Which of 13 crystals that contain phosphorus has a maximum atomic spin moment of 1.7 μB, within 0.2 μB? We calculate maximum atomic spin moment for one candidate at a time, at the PBE+U level with VASP 6.6.1. As a starting point, the table below gives the volume per atom of each candidate from earlier calculations.

| candidate | structure | volume per atom (Å³) |
|---|---|---|
| Eu2Rh6Ir6P7 | P-3 | 15.0 |
| FeP2F12 | I-42d | 13.5 |
| KNiP3O9 | R3 | 15.3 |
| LiNiPO4 | Pnma | 10.1 |
| V2CoP4O14 | P-1 | 12.1 |
| EuRh2SiP | I4/mmm | 17.4 |
| Eu2Ni12As4P3 | P-6 | 13.7 |
| Mn2AsPO8 | Pc | 16.4 |
| BaFePO5 | C2 | 15.4 |
| Mn3FeP4O16 | Pm | 12.1 |
| Eu2Cu3As2P2 | Ibam | 19.5 |
| Cr3P2O8 | P2_1/c | 12.4 |
| CrCuP2O7 | C2 | 11.2 |

Among crystals that contain phosphorus, a larger volume per atom has mostly gone with a larger maximum atomic spin moment in earlier results. The choice of candidates follows this trend.

First in line is Mn2AsPO8, with a maximum atomic spin moment of 3.9 μB.

Since the value is too high, FeP2F12 is tried next, having a smaller volume per atom of 13.5 Å³. It yields 3.8 μB.

Next is CrCuP2O7, whose volume per atom of 11.2 Å³ is smaller. Its result is 3.1 μB.

A smaller volume per atom is needed, and LiNiPO4 (10.1 Å³) is calculated next, returning 1.8 μB.

This crystal is the one sought, and the search ends after four runs.